Target: a volume per atom of 10.683 Å³ for Mg4SiSnO8 (F-43m), with a tolerance of 0.020 Å³. We vary the biaxial strain in the (001) plane and calculate each case with SevenNet-0 in SevenNet 0.13.0. The settings we can actually compute are -2.4, -1.6, -0.8 and 0 %, and no others.

We start at 0 % and get 10.716 Å³.

The current value is too high, and stretching a crystal usually gives it more volume. So the next run uses -1.6 %. The result is 10.550 Å³.

With the target between -1.6 % and 0 %, we pick -0.8 % in the middle range and get 10.631 Å³.

So the search ends without a match. -0.8 % and 0 % are adjacent settings that bracket 10.683 Å³, but neither is close enough. Of the two, 0 % is closer, giving 10.716 Å³. A linear estimate puts the crossing at about -0.31 %.

The following table puts the runs described above side by side, in the sequence they were made.

| strain (%) | volume per atom (Å³) |
|---|---|
| 0 | 10.716 |
| -1.6 | 10.550 |
| -0.8 | 10.631 |